The volume per atom of NiH (rock salt) as a function of the share of Ni replaced by Co

The task is to find the share of Ni replaced by Co that brings the volume per atom of NiH (rock salt) to 6.385 Å³, within 0.002 Å³. Each run is a calculation with PET-OMat-S in UPET. Runs are possible at 0, 25, 50, 75 and 100 %, and at no other setting.

At 50 %, the starting point, the value is 6.380 Å³. So far the value is too low. To learn which way to go, we calculate at 0 % as well. This gives 6.398 Å³. A straight line through the two latest results suggests about 36 %. Since 25 % is the nearest setting, we run there. It gives 6.385 Å³. This is within the tolerance. No further run is needed.